# Screening crystals of space group C2/m for a wanted shear modulus

The question is which of 15 crystals of space group C2/m has a shear modulus of 117.10 GPa, within 5.00 GPa. The shear modulus is calculated for one candidate at a time with PET-OMAD-S in UPET 0.3.1. Here is the volume per atom for each candidate, taken from earlier calculations:

```
candidate   volume per atom (Å³)
Ta10NbV                   17.316
NaTlSb2S4                 23.877
NbAs2                     17.766
BaSrMg4Sb4                30.602
K3LaY2Te6                 35.380
Hf2Nb5N7                  10.763
WMo5N6                     9.811
Zr2V2ReW                  16.814
Sn4Te2SeS                 27.836
ZrPtSn2Se8                24.882
Cu2AuSn3                  19.649
Zr5Nb2N7                  11.420
CdSn5S6                   23.016
CsYAl8                    21.839
TlBiTeSe                  30.923
```

In crystals of space group C2/m, the volume per atom and shear modulus have tended to move in opposite directions in earlier results: a larger volume per atom mostly means a lower shear modulus. That guides the search.

First up is Hf2Nb5N7, and its shear modulus is 141.36 GPa. Too high, so the next choice is Zr5Nb2N7, whose volume per atom is larger at 11.420 Å³. The result is 127.16 GPa. The value is above the target. A crystal with a larger volume per atom is needed, so I took Zr2V2ReW (volume per atom of 16.814 Å³), and it gives 45.38 GPa. At this point there is nothing left to try. The rule we used, together with the values already in hand, puts the volume per atom of the wanted crystal between 11.420 Å³ and 16.814 Å³, with 117.10 GPa as the aim. None of the untried candidates has a value in that range. For reference, Zr5Nb2N7 came closest at 127.16 GPa.